We search 9 films with (110) faces that contain bromine for an ionisation energy of 4.7 eV, allowing 0.1 eV either way. One candidate at a time, the ionisation energy is calculated with PBEsol in GPAW 26.7.0.

For each candidate, the band gap is already known from earlier calculations. The values are collected in the following table.

| candidate | crystal structure | film | band gap (eV) |
|---|---|---|---|
| AgBr(110) | – | 14 Å, Ag at the surface | 0.566 |
| CuBr(110) | zinc blende | 3.9 Å | 1.439 |
| Na2BrCl(110) | P4/mmm | 14.4 Å | 4.577 |
| TlBr(110) | rock salt | 4.6 Å | 3.367 |
| SrCaPBr(110) | P4/mmm | 12.3 Å | 0.452 |
| Rb2IBr(110) | P4/mmm | 7.1 Å | 4.122 |
| CsBr(110) | CsCl type | 18.0 Å | 3.987 |
| Cs2Ga2Br3Cl3(110) | Fmm2 | 11.3 Å | 0.834 |
| H4BrN(110) | P-43m | 5.6 Å | 3.898 |

Earlier results show that, for films with (110) faces that contain bromine, the ionisation energy is mostly higher where the band gap is larger. This is the rule we use to pick candidates.

1. The search opens with Rb2IBr(110), whose calculated ionisation energy is 5.8 eV.
2. That is too high, so next we take a crystal with a smaller band gap: CuBr(110), whose band gap is 1.439 eV. It gives 4.7 eV.

That makes this crystal the one we wanted, and the search is done.